**Target formation energy among crystals that contain zinc**

The aim is to find, among 12 crystals that contain zinc, a crystal whose formation energy is -2.036 eV/atom within 0.070 eV/atom. Each candidate is calculated in turn with PBE in VASP 6.6.1.

The mean nearest-neighbour distance of each candidate is known from earlier calculations. The values are listed below.

```
candidate      structure  mean nearest-neighbour distance (Å)
Mg3ZnO4             Cmmm                                2.122
MgZn4Te5             R3m                                2.687
LiYZn6P5            I4mm                                2.533
CaZnGeSe3            P-6                                2.682
Zn5Cd3Se3S5           Cm                                2.428
Zn3PbS4              R3m                                2.419
MgZnCd2Se4            Pc                                2.565
Zn2BeCdTe2Se2       Cmm2                                2.457
ZnAl4               R-3m                                2.822
Zn3SnS4           P4/mmm                                2.510
Li2NbZnO4          P-6m2                                1.959
Zn5Pb2Te6S           R3m                                2.702
```

Earlier results for crystals that contain zinc show that those with a larger mean nearest-neighbour distance mostly have a higher formation energy. This guides the choice among the candidates.

The first calculation, for Zn5Cd3Se3S5, gives -0.687 eV/atom.

Since the value is too high, Li2NbZnO4 is taken next for its smaller mean nearest-neighbour distance of 1.959 Å. The result is -2.043 eV/atom.

This value is within the tolerance. The search ends with this crystal, after two runs.